For Ru (hcp), which pressure gives a lattice parameter c of 4.327 Å, within 0.002 Å? We answer this with calculations in tblite 0.8.0, using GFN1-xTB. The choice of settings is limited to 0, 2, 4 and 8 GPa, and no further values can be calculated.

Starting at 2 GPa, we obtain 4.338 Å.

As things stand the result is too high. We know that pressure usually shortens the lattice parameters, and this points towards 8 GPa. That setting gives 4.306 Å.

A linear estimate from the last two runs puts the target at roughly 4.1 GPa. We therefore run at 4 GPa, the closest available setting, and obtain 4.327 Å.

The result falls within the tolerance, so no further runs are needed. In all, three runs were made.